Selecting among crystals of space group R3m by minimum direct gap

The aim was to identify which of 11 crystals of space group R3m had a minimum direct gap of 0.420 eV within 0.100 eV. Candidates were calculated one after the other with HSE06 in VASP. The calculations were carried out on structures relaxed with r2SCAN. Each candidate is listed below together with its known mean atomic mass.

| candidate | mean atomic mass (u) |
|---|---|
| Ga2O3 | 37.49 |
| B5Sb2AsP2 | 43.44 |
| Al2O3 | 20.39 |
| Ga4InSb5 | 100.25 |
| Ge4SnTe2S3 | 76.06 |
| In2O3 | 55.53 |
| ZrTiSn2O6 | 47.25 |
| GaAl3As4 | 56.29 |
| Al2GaIn2As5 | 72.79 |
| KIO3 | 42.80 |
| Al3Ga4Sb7 | 86.58 |

Earlier results for crystals of space group R3m showed that those with a higher mean atomic mass mostly had a smaller minimum direct gap. This trend guided the choice of candidates.

The search started with Al3Ga4Sb7 and obtained 1.119 eV.

The value lay above the target, and the search moved to a higher mean atomic mass. The candidate Ga4InSb5, with a mean atomic mass of 100.25 u, gave 0.486 eV.

This value fell within the tolerance, so the crystal was accepted and the search was concluded.